We seek the share of S replaced by Te at which TaWS4 (single layer) has a lattice parameter a of 3.587 Å, to within 0.020 Å, and determine it with MACE-MPA-0 calculations in MACE 0.3.16. Calculations are available only at the following settings: 0, 25, 50, 75 and 100 %.

At 25 %, the starting point, the result is 3.356 Å.

This is too low, and a single run does not tell us in which direction to move, so a second run is made at 0 %. It gives 3.280 Å.

Turning round after a step in the wrong direction, we try 50 % and find 3.436 Å.

The last two runs, joined by a straight line, point to roughly 98 %. At 100 %, the nearest available setting, the result is 3.592 Å.

The result meets the target of 3.587 Å within the tolerance, which ends the search after four runs.